The task was to identify which of 17 copper-doped crystals has a substitution energy of 1.5 eV within 0.2 eV. The substitution energy was computed successively for individual candidates with PET-OMat-S in UPET. For each candidate, the distance to the site's neighbours is already available from earlier calculations and is given in the table below.

```
candidate  crystal structure                                                               defect  mean distance to neighbours (Å)
ZrHfO4                 P-4m2                                           Cu-doped, cell of 24 atoms                           2.0001
Pd                       fcc                                           Cu-doped, cell of 27 atoms                           2.7532
LiFeP                 P4/nmm                                           Cu-doped, cell of 24 atoms                           2.3155
CdZnS2                   R3m                                           Cu-doped, cell of 28 atoms                           2.3626
AlCo2Ni               I4/mmm                                           Cu-doped, cell of 32 atoms                           2.5401
Mg3B2O6                 Pnnm                                           Cu-doped, cell of 44 atoms                           2.1375
Ti2Zn                 I4/mmm                                           Cu-doped, cell of 27 atoms                           2.8293
In2CoAu2                P3m1                                           Cu-doped, cell of 30 atoms                           2.8356
ZnGaAu                 P-62m                                           Cu-doped, cell of 27 atoms                           2.6139
Al2Pt                 I4/mmm    Cu-doped, +1% biaxial strain in the (001) plane, cell of 24 atoms                           2.5394
GeO2                    Pbcn                                           Cu-doped, cell of 24 atoms                           1.9753
CdSe               rock salt                                           Cu-doped, cell of 32 atoms                           2.7239
MnAlFeAu               F-43m                                           Cu-doped, cell of 32 atoms                           2.5337
NaZnSb                P4/nmm                                           Cu-doped, cell of 24 atoms                           2.7612
MgMn2Te3               P-3m1                                           Cu-doped, cell of 36 atoms                           2.9136
NbRu3                 P4/mmm  Cu-doped, −1.6% biaxial strain in the (001) plane, cell of 32 atoms                           2.7348
LaGa2PtIr               Cmme                                           Cu-doped, cell of 30 atoms                           2.4915
```

Among copper-doped crystals, a larger distance to the site's neighbours has mostly been found together with a lower substitution energy in earlier results, and the selection of candidates was guided accordingly. The first candidate, Cu-doped Mg3B2O6, gives a substitution energy of 5.0 eV. With the value above the target, the search moved to Cu-doped LaGa2PtIr, a crystal with a larger distance to the site's neighbours (2.4915 Å), which gives 1.5 eV. With the tolerance met, this crystal is identified as the one sought.